**Strain along [001] under uniaxial stress required for a target transverse strain in Ti3NbSi2Ge2 (Pmmm)**

Target: a transverse strain of −0.3 % for Ti3NbSi2Ge2 (Pmmm), within 0.1 %. Parameter: strain along [001] under uniaxial stress. Method: PBE in Quantum ESPRESSO. Permitted settings for the runs: -1.5, -0.75, +0.75 and +1.5 %.

At −1.5 %, the calculated value is 0.6 %. A crystal that is stretched in one direction usually shrinks across it, and the value so far is too high. The next run accordingly uses −0.75 % and yields 0.3 %. The linear estimate is +0.75 %. The next run is therefore at +0.75 %, and it gives −0.3 %. This is within the tolerance, and the search ends.

The following table lists all runs in chronological order.

| strain (%) | transverse strain (%) |
|---|---|
| −1.5 | 0.6 |
| −0.75 | 0.3 |
| 0.75 | −0.3 |